# Screening crystals of space group P3m1 that contain sulfur by band gap

We look for a crystal with a band gap of 2.247 eV within 0.080 eV among 11 crystals of space group P3m1 that contain sulfur. Each candidate gets its own PBE0@PBE calculation in GPAW. We take the crystal structures from an earlier relaxation with PBEsol. Each candidate comes with a known mean atomic mass, listed below.

| candidate | mean atomic mass (u) |
|---|---|
| MgZn3Se2S2 | 55.3 |
| ZnS | 48.7 |
| Mg3CdSeS3 | 45.1 |
| Cd5SnSe4S2 | 88.4 |
| MgZnCdS3 | 49.7 |
| Mg3Cd3TeS5 | 58.2 |
| Mg2Zn4Te3S3 | 65.8 |
| LiGaS2 | 35.2 |
| ZnCdHgS3 | 79.1 |
| Mg6Cd2Se3S5 | 48.0 |
| MgZn6HgS8 | 54.6 |

We let earlier results guide the choice: for crystals of space group P3m1 that contain sulfur, the band gap is mostly smaller where the mean atomic mass is higher. We start with MgZn3Se2S2, which gives 3.394 eV. Too high, so we turn to a higher mean atomic mass and pick ZnCdHgS3 (79.1 u). The result is 2.225 eV. With this the target 2.247 eV is reached, and this crystal is our answer. The search uses two runs.